Mean nearest-neighbour distance across crystals of space group Pmm2: search for a target value

This search looks through 10 crystals of space group Pmm2 for a mean nearest-neighbour distance of 2.4700 Å, within 0.0300 Å. I ran SevenNet-0 calculations in SevenNet for one candidate after another. The candidates and their known mean atomic mass are as follows.

| candidate | mean atomic mass (u) |
|---|---|
| ZrPbBi2O6 | 81.2 |
| CaMgAsI | 66.6 |
| LiAlSn2O6 | 36.7 |
| Zn8Te3Se3S2 | 75.4 |
| LuZrHf2 | 155.8 |
| Ge8Te3Se3S2 | 79.1 |
| Li2AgAuPd2O4 | 59.6 |
| Sr2LaTaO6 | 59.1 |
| AlGaSbP | 62.4 |
| KGaSO | 39.2 |

Earlier results for crystals of space group Pmm2 show that those with a higher mean atomic mass mostly have a larger mean nearest-neighbour distance. I use this to guide the choice.

I began with KGaSO, whose mean nearest-neighbour distance I calculated as 2.1964 Å. Since the value falls short of the target, I took AlGaSbP, whose mean atomic mass is higher at 62.4 u. The result was 2.4690 Å. This is the crystal the search was meant to find, and no further candidates need checking.